Screening crystals that contain zinc by elastic constant C13: a guide for beginners

In this example we have 10 crystals that contain zinc and want to find one whose elastic constant C13 is 38 GPa, within 2 GPa. The elastic constant C13 is calculated for one candidate at a time, using PBE in the unnamed code.

The volume per atom of each candidate is already known from earlier calculations, and the table below lists it.

```
candidate    structure  volume per atom (Å³)
ScZnTlO4           R3m                  13.6
ZnIn2SiO6        P-6m2                  12.1
HfZn2SnO6           R3                  11.9
Zn6Te2SeS3        P31m                  23.7
Zn4SiGeO8          I-4                  12.2
Mg3ZnHg2Se6       P3m1                  27.6
Mg3ZnIn2         P-62m                  22.5
MgZn2Se3          P3m1                  24.7
Zn2Cd2SeS3        P3m1                  23.9
ZnSnPF          P4/mmm                  19.6
```

A helpful pattern comes from earlier results for crystals that contain zinc: when the volume per atom is larger, the elastic constant C13 is mostly lower. We use this to decide where to look. To get started, we calculate ScZnTlO4 and obtain 84 GPa. The result is too high. Following our rule, we turn to Zn6Te2SeS3, which has a larger volume per atom of 23.7 Å³, and obtain 31 GPa. From a linear estimate based on the last two results, the target lies at a volume per atom of about 22.4 Å³. Among those left, Mg3ZnIn2 is nearest (22.5 Å³) and gives 30 GPa. The rule of thumb did not work for Mg3ZnIn2, whose result lies further from the target. The volume per atom is evidently not the whole story, and we keep searching. Since the result is too low, the next candidate should have a smaller volume per atom. ZnSnPF, at 19.6 Å³, gives 38 GPa. This crystal therefore meets the target of 38 GPa within the tolerance, and the search stops after four runs.